For Sr2Ca2As2O (Cmm2), we are looking for the biaxial strain in the (100) plane that gives a mean nearest-neighbour distance of 2.633 Å within 0.004 Å. Each run is an r2SCAN calculation in VASP. For now, the set of settings we can run is limited to -2, -1, 0, +1 and +2 %.

We started at 0 % and got 2.651 Å. So far the result is too high. Since stretching a crystal usually moves its atoms apart, we moved to -1 % next, and that gave 2.632 Å. We are now within the tolerance of the target, so no further runs are needed. In total the search took two runs.